Which of 14 crystals that contain antimony has a Debye temperature of 407.7 K, within 7.0 K? The Debye temperature is calculated with PBE in the unnamed code for one candidate at a time.

For each candidate, the mean nearest-neighbour distance is known from earlier calculations and is given below.

```
candidate        structure  mean nearest-neighbour distance (Å)
Al2Ga2SbAs3             Pm                               2.5088
Al4SbAsP2             Amm2                               2.4470
Ba2LaSbO6             C2/m                               2.2072
Y4BiSb3              Pm-3m                               3.1176
AlGaSbAs               R3m                               2.5412
In2BSb2P              P3m1                               2.4581
Al4SbAs2P             Pmm2                               2.4635
NbSbO4                Pnna                               1.9481
NbRuSb        half-Heusler                               2.6802
Ba2SbPO6             Fm-3m                               2.0508
Sr3LiSbO6             R-3c                               2.1721
AlIn5SbAs3P2            P1                               2.5612
InAlSb2              P-4m2                               2.7496
Al2Ga2Sb3As             Pm                               2.5924
```

Among crystals that contain antimony, a larger mean nearest-neighbour distance mostly goes with a smaller value of Debye temperature, according to earlier results. The search makes use of this.

The calculation for Ba2LaSbO6, taken first, yields 316.9 K. The result lies below the target. The search therefore moves to Ba2SbPO6, whose mean nearest-neighbour distance is smaller at 2.0508 Å, and obtains 449.4 K. The last two results, joined by a straight line, point to a mean nearest-neighbour distance of about 2.1000 Å. Sr3LiSbO6, with 2.1721 Å, is the closest remaining candidate and gives 411.4 K. This crystal matches the target 407.7 K, so the search stops here after three runs.